For Zn2HgTe2Se (P3m1), the biaxial strain in the (0001) plane that gives a volume per atom of 28.5 Å³, within 0.1 Å³, is sought here with PET-OMat-S in UPET 0.3.1. Calculations can be carried out only at the following settings: -3.6, -2.4, -1.2 and 0 %.

Starting at 0 %, the result is 29.9 Å³. So far the result is too high, and stretching a crystal usually gives it more volume. This points to -1.2 % as the next setting, which yields 29.4 Å³. A straight line through the last two runs reaches the target at about -3.4 %. The nearest available setting is -3.6 %, which gives 28.5 Å³. This is within the tolerance of the target, and the search ends.